TaAlRu2 (Heusler): pressure required for a given mean nearest-neighbour distance

Problem: at which pressure does the mean nearest-neighbour distance of TaAlRu2 (Heusler) reach 2.6280 Å, within 0.0020 Å? Calculations with PBE in VASP 6.6.1 answer this. Runs can be carried out at 0, 5, 10 and 15 GPa and at no other setting.

First run: 0 GPa, result 2.6774 Å. The value so far is too high. Since pressure usually brings the atoms closer together, the next run uses 10 GPa. It gives 2.6437 Å.

Fitting a straight line to the last two runs gives roughly 14.7 GPa. The closest setting is 15 GPa, where the value is 2.6289 Å. This meets the target 2.6280 Å within the tolerance. The search ends, having taken three runs.